### Finding the share of Zr replaced by Hf that gives CaZrS3 (Pnma) a chosen mean nearest-neighbour distance

To find the share of Zr replaced by Hf at which CaZrS3 (Pnma) has a mean nearest-neighbour distance of 2.5931 Å within 0.0010 Å, runs at several settings are calculated with MACE-MPA-0 in MACE. Calculations are available only at 0, 25, 50, 75 and 100 %.

The first run, at 50 %, gives 2.5828 Å. That is too low. To find out which way the value moves, a second run is made at 25 %, and it gives 2.5875 Å.

That moved toward the target without reaching it. The next run goes further, to 0 %, and gives 2.5925 Å. The result is within the tolerance, and with that the search is complete after three runs.